Selection of a crystal with a specified transverse speed of sound from crystals of four elements

Among 9 crystals of four elements, one with a transverse speed of sound of 1.22 km/s, within 0.09 km/s, was sought. The transverse speed of sound was calculated for one candidate at a time with SevenNet at the SevenNet-l3i5 level. The table below gives the previously known mean atomic mass of each candidate.

```
candidate    structure  mean atomic mass (u)
AlWMo3S8           R3m                    58
ZrNb3C2N2        P-3m1                    53
MgZnGe4O10        Amm2                    34
Ba2NbRuO6        Fm-3m                    56
AlBBiAs           P3m1                    80
SrHf2PbO6       P4/mmm                    75
AlGa3Cu4O8        C2/m                    39
Mn2Cd2Te3Se       P3m1                   100
Sc2AsPO8         I-4m2                    27
```

Earlier results for crystals of four elements show that those with a higher mean atomic mass mostly have a lower transverse speed of sound. This is used to guide the choice of candidates.

Sc2AsPO8 was calculated first, yielding a transverse speed of sound of 4.18 km/s.

A result above the target was obtained, so Mn2Cd2Te3Se was selected, having a higher mean atomic mass of 100 u. The calculation gave 1.26 km/s.

This crystal is therefore the one that was sought, and the search is ended.